One candidate at a time, PBEsol runs in VASP look for a crystal among 10 crystals that contain tantalum with a formation energy of −0.80 eV/atom, within 0.10 eV/atom.

The table lists the mean nearest-neighbour distance of each candidate, as known from earlier calculations.

```
candidate	structure	mean nearest-neighbour distance (Å)
Ta2Nb3N5	Immm	2.16
TiTa6	R-3	2.82
Ta2Co3IrRu2	C2/m	2.64
TaNbC2	C2	2.22
Ta2NbWO8	Pmmm	2.00
Ta5NbMn2S12	P321	2.33
TaNbCr2O8	Imm2	1.93
TaAlRu2	P4/mmm	2.64
TaW4	Fmmm	2.73
SrTaP2I	Ima2	2.63
```

For crystals that contain tantalum, earlier results suggest that the formation energy is mostly higher where the mean nearest-neighbour distance is larger, so the choice follows the mean nearest-neighbour distance.

1. The search starts with Ta2Co3IrRu2, which gives −0.27 eV/atom.
2. To come down, the next choice is Ta5NbMn2S12, whose mean nearest-neighbour distance of 2.33 Å is smaller. It gives −1.14 eV/atom.
3. The result is too low. Next comes SrTaP2I, whose mean nearest-neighbour distance is larger (2.63 Å). It gives −0.75 eV/atom.

This is the crystal that was wanted, and the search ends.